Searching crystals that contain caesium for a target band gap

Which of 10 crystals that contain caesium has a band gap of 4.364 eV, within 0.100 eV? To find out, I calculated the band gap with r2SCAN in VASP 6.6.1 for one candidate after another. Each candidate's formation energy is known from earlier calculations and is given in the following table.

```
candidate             formation energy (eV/atom)
CsRbI2 (P-3m1)                             -1.85
CsRb2ScF6 (I4/m)                           -3.53
Cs3BiCl6 (Fm-3m)                           -1.82
Cs2Mg2SbP (P4mm)                           -0.73
Cs2SrV4O12 (P4/mmm)                        -2.72
CsLiS (P6_3/mmc)                           -1.33
Cs2Cd2Br3Cl3 (Pmm2)                        -1.67
Cs2SnAs2 (Ibam)                            -0.59
Cs2SnBr2Cl4 (I4/mmm)                       -1.71
CsKS2 (P-62m)                              -1.11
```

In my earlier results for crystals that contain caesium, those with a higher formation energy mostly have a smaller band gap. I used this to guide the choice, but only within crystals that contain caesium.

I started with CsLiS, whose band gap came out as 2.739 eV. Too low. I picked CsRbI2 next, with a lower formation energy of -1.85 eV/atom, and obtained 4.380 eV. With this result within the tolerance, the search is over after two runs, and this is the crystal I was after.